## The mean nearest-neighbour distance of NiCu (P4/mmm) as the biaxial strain in the (100) plane is varied

The aim was a mean nearest-neighbour distance of 2.4352 Å for NiCu (P4/mmm), within 0.0040 Å, by varying the biaxial strain in the (100) plane. Calculations used PBE in the unnamed plane-wave code. Only 0, +1.5, +3 and +4.5 % are available as settings for the runs.

The run at +1.5 % gives 2.4779 Å. The value is too high, and one run does not show which way to go. A run at 0 % gives 2.5063 Å. The value moved away from the target. The next run, at +3 % on the other side, gives 2.4548 Å. From a straight line through the last two results, the target lies at about +4.1 %. At +4.5 %, the closest setting, the value is 2.4354 Å. With 2.4354 Å at +4.5 %, the target is met after four runs.